Among 14 crystals that contain indium, we seek one whose volume per atom equals 27.7 Å³ within 0.8 Å³. The volume per atom is computed with PET-OMat-S in UPET 0.3.1, for a single candidate per run. For every candidate, the mean atomic mass is known beforehand. It is given in the following table.

| candidate | structure | mean atomic mass (u) |
|---|---|---|
| AlGaIn2P4 | P-4m2 | 56.28 |
| Ga4InSb3As2 | R3m | 90.88 |
| InCu2BiSb2 | R3m | 115.74 |
| In2Pt3 | P6_3/mmc | 162.98 |
| ScInCu2 | Heusler | 71.72 |
| Li4InAuGe2 | R-3m | 60.60 |
| TaInO4 | P2/c | 59.96 |
| GaIn2As3 | I-4m2 | 87.35 |
| InBr | Cmcm | 97.36 |
| ScAl2InN4 | P3m1 | 33.72 |
| GaIn2Sb3 | Pm | 110.77 |
| GaInAs2 | Pmn2_1 | 83.60 |
| AlGaIn2P4 | Cm | 56.28 |
| ErYInCd | F-43m | 120.85 |

Previous results for crystals that contain indium suggest a rule we can use here: a higher mean atomic mass mostly comes with a larger volume per atom. We pick candidates accordingly. We begin with GaIn2Sb3. Result: 34.3 Å³. Too high. The next candidate should have a lower mean atomic mass, so we take GaInAs2, whose mean atomic mass is 83.60 u. Result: 26.6 Å³. A straight line through the last two results puts the target at a mean atomic mass of about 87.48 u. Of the remaining candidates, GaIn2As3 (87.35 u) comes nearest. It gives 27.7 Å³. Hence this crystal is the one we set out to find, and the search ends.